Goal for Ge7Sn (Cm): find the pressure at which its lattice parameter a reaches 13.597 Å, within 0.006 Å. We calculate this with GFN1-xTB in tblite 0.8.0. The available settings are limited to 0, 0.5, 1 and 2 GPa, and the answer must be sought among these.

Starting point 0 GPa, result 13.716 Å. The value so far is too high. Since pressure usually shortens the lattice parameters, the next run uses 1 GPa, which gives 13.653 Å. From a straight line through the two latest results, the target should be near 1.89 GPa. At 2 GPa, the closest option, the result is 13.595 Å. This falls within the tolerance of the target, and the search ends after three runs.